The question addressed here is what strain along [100] under uniaxial stress gives SiGe3 (P-4m2) a transverse strain of 0.257 %, allowing a deviation of 0.030 %. It is answered by calculations with PET-OMat-S in UPET. Calculations are available only at -1.5, -0.75, +0.75 and +1.5 %.

Starting at +1.5 %, the calculation returns −0.295 %. So far the value is too low. It is known that a crystal that is stretched in one direction usually shrinks across it. The search therefore continues with −0.75 %, and the result is 0.127 %.

According to a straight line through the last two values, the target should be met at roughly −1.44 %. The run at −1.5 %, the nearest setting available, gives 0.266 %. The search ends at −1.5 %, where the value of 0.266 % meets the target. In total, three runs were needed.